# Search for a target mean nearest-neighbour distance among crystals of space group R3

We sought the crystal among 11 crystals of space group R3 whose mean nearest-neighbour distance is 1.98 Å, within 0.04 Å. The mean nearest-neighbour distance was calculated for one candidate at a time with HSE06 in VASP.

The candidates and their known mean atomic mass are listed below.

| candidate | mean atomic mass (u) |
|---|---|
| GaIn6Sb7 | 115.1 |
| AlIn6Sb7 | 112.0 |
| Si3Ge3N8 | 29.6 |
| BaSrScNbO6 | 45.9 |
| GaIn6As7 | 91.6 |
| Sc3Ga3WO12 | 37.9 |
| HfZn2SnO6 | 52.4 |
| BaSrScBiO6 | 57.5 |
| ScAlGa2O6 | 30.7 |
| InCuSi2O6 | 33.1 |
| GaIn6P7 | 69.7 |

In earlier results for crystals of space group R3, crystals whose mean atomic mass is higher mostly have a larger mean nearest-neighbour distance. We rely on this trend when selecting candidates.

GaIn6As7 was calculated first and gave a mean nearest-neighbour distance of 2.58 Å.

To lower the result, the next candidate needed a lower mean atomic mass. Sc3Ga3WO12, with 37.9 u, gave 1.93 Å.

A linear estimate based on the last two results points to a mean atomic mass of about 42.0 u. The next candidate was therefore BaSrScNbO6, at 45.9 u, which gave 2.14 Å.

The search ended without a match. Given the results so far and the rule that guided the search, the wanted crystal should have a mean atomic mass between 37.9 u and 45.9 u. None of the untried candidates falls within this interval. The closest result was that of Sc3Ga3WO12, at 1.93 Å.